We want to find the pressure at which SrTi2PbO6 (P4/mmm) has a volume per atom of 12.16 Å³, give or take 0.03 Å³. The runs use PET-OMat-S in UPET. Only the following settings are available for runs: 0, 2, 4 and 6 GPa.

At 0 GPa, the first calculation comes out at 12.39 Å³. We know that pressure lowers the volume per atom. With the current value too high, the workflow steps to 4 GPa and obtains 12.11 Å³. Since the runs at 0 GPa and 4 GPa bracket the target, the next run is at 2 GPa, in between. The result is 12.25 Å³. Neither 2 GPa nor 4 GPa gives a result within the tolerance, although the target 12.16 Å³ lies between them and no setting sits in between. We report 4 GPa as the closest, with 12.11 Å³. Drawing a straight line between the two results suggests the target would be reached near 3.3 GPa.

Every run so far appears in the table below, in the order in which it was made.

```
pressure (GPa),volume per atom (Å³)
0,12.39
4,12.11
2,12.25
```